**Controlling the mean nearest-neighbour distance of ZnSe (zinc blende) through the biaxial strain in the (110) plane**

We searched for the biaxial strain in the (110) plane that brought the mean nearest-neighbour distance of ZnSe (zinc blende) to 2.4567 Å, within 0.0009 Å, using PBEsol calculations performed with Quantum ESPRESSO 7.5. The grid of settings comprised 0, +1, +2 and +3 % only.

Starting at 0 %, we obtained 2.4378 Å. The value obtained so far was too low. Since stretching a crystal usually moves its atoms apart, the next run used +2 %, which gave 2.4504 Å. The straight line through the previous two runs crossed the target at about +3.0 %. At +3 %, the setting nearest to this, the value was 2.4568 Å. With this result inside the tolerance, the search ended.